For AlGaIn2O6 (P-6m2), the strain along [0001] under uniaxial stress is sought at which the minimum direct gap equals 1.834 eV to within 0.006 eV. The calculations employ PBEsol+D3(BJ) and were run in SIESTA. The geometries were not relaxed in the present calculations. They had been relaxed earlier with PBE. Only the settings -1.6, -0.8, 0, +0.8 and +1.6 % are open to calculation in the present work.

The initial run was made at 0 % and produced 1.774 eV. To determine the direction of change, given that the value is too low, a second run was made at −1.6 %. It produced 1.837 eV. The tolerance is met, and the search is accordingly closed. An interpolation between the runs indicates that a value of exactly 1.834 eV corresponds to roughly −1.524 %.